## Finding the biaxial strain in the (001) plane that gives BaSrTi2O6 (Amm2) a wanted mean nearest-neighbour distance

We want to find the biaxial strain in the (001) plane at which BaSrTi2O6 (Amm2) attains a mean nearest-neighbour distance of 2.073 Å, to within 0.004 Å. This is done with a series of calculations using PBE in VASP. The calculations, however, can only be carried out at -3, -1.5, 0, +1.5 and +3 %, and at no other settings.

We begin at -1.5 %, where the calculation yields 2.043 Å. The result up to this point is too low. It is known that stretching a crystal usually moves its atoms apart, so the setting has to be shifted accordingly, and with +1.5 % the calculation gives 2.097 Å. Drawing a straight line through the two latest results, we expect the target near +0.2 %. We therefore run at 0 %, the closest setting available, and obtain 2.074 Å. That is within the tolerance around the target of 2.073 Å, which brings the search to an end.